The search looks among 10 gallium-doped crystals that contain oxygen for one with a change in volume per atom of 1.246 %, within 0.100 %. Candidates are calculated one by one with HSE06 in the unnamed code.

The following values of distance to the site's neighbours come from earlier calculations on the candidates.

| candidate | crystal structure | defect | mean distance to neighbours (Å) |
|---|---|---|---|
| In2CdO4 | spinel | Ga-doped, cell of 56 atoms | 2.034 |
| CdSnO3 | Pnma | Ga-doped, cell of 40 atoms | 2.005 |
| CaSnO3 | R-3 | Ga-doped, cell of 40 atoms | 2.033 |
| YAl3B4O12 | R32 | Ga-doped, cell of 40 atoms | 1.760 |
| Sr4SnO6 | R-3c | Ga-doped, cell of 44 atoms | 2.035 |
| In2Si2O7 | Fd-3m | Ga-doped, cell of 44 atoms | 1.963 |
| Mg2SiO4 | P-3m1 | Ga-doped, cell of 42 atoms | 1.841 |
| BaSc2Se4O12 | P-1 | Ga-doped, cell of 38 atoms | 1.763 |
| SrCuO2 | P4/mmm | Ga-doped, cell of 32 atoms | 1.907 |
| Y2Si2O7 | P2_1/m | Ga-doped, cell of 44 atoms | 1.809 |

Earlier results for gallium-doped crystals that contain oxygen show that those with a larger distance to the site's neighbours mostly have a smaller change in volume per atom. This trend guided the choice of candidates.

The search starts with Ga-doped YAl3B4O12, which gives 2.604 %. Since the value is above the target, Ga-doped SrCuO2 is chosen for its larger distance to the site's neighbours of 1.907 Å. Its result is 0.933 %. With the value too low, the next candidate is Ga-doped Mg2SiO4, with a smaller distance to the site's neighbours (1.841 Å). It yields 1.240 %. This is the crystal sought. The search took three runs.